This memo tracks a search on Ca (fcc). The pressure is varied until the mean nearest-neighbour distance is 3.7548 Å within 0.0200 Å. All runs use PBE in CP2K 2026.2. The run grid is fixed at 0, 2, 4 and 8 GPa. Points between these settings cannot be run.

First run, at 0 GPa: 3.9743 Å. The value so far is too high. Since pressure usually brings the atoms closer together, the next setting is 4 GPa. It gives 3.7457 Å. The target was 3.7548 Å. This result is within the tolerance, so the search stops. An exact 3.7548 Å would fall near 3.84 GPa, interpolated between runs.